The target is a maximum zone-centre phonon frequency without LO shift of 457.45 cm⁻¹ for NbSi2 (Cmcm), within 1.00 cm⁻¹, and the setting to find is the biaxial strain in the (001) plane. The runs used r2SCAN in the unnamed plane-wave code. We can only run the calculations at -1.2, 0, +1.2 and +2.4 %.

Starting at 0 % gives 449.14 cm⁻¹. This is below the target, and the direction is not yet known. A second run at -1.2 % gives 457.07 cm⁻¹. This lies within the tolerance of the target, which ends the search.